# Finding the strain along [0001] under uniaxial stress that gives BN (wurtzite) a chosen density

The task is to find the strain along [0001] under uniaxial stress at which the density of BN (wurtzite) reaches 3.53 g/cm³, within 0.01 g/cm³. We answer this with PBEsol calculations in Quantum ESPRESSO 7.5. The workflow can run calculations only at -1, 0, +1 and +2 %.

A first run at 0 % yields 3.50 g/cm³.
The current value is too low. Since stretching a crystal usually lowers its density, the next setting has to lie on the side that corrects this, which is −1 %. It gives 3.53 g/cm³.
That is close enough to 3.53 g/cm³ to fall within the tolerance, and the search stops after two runs.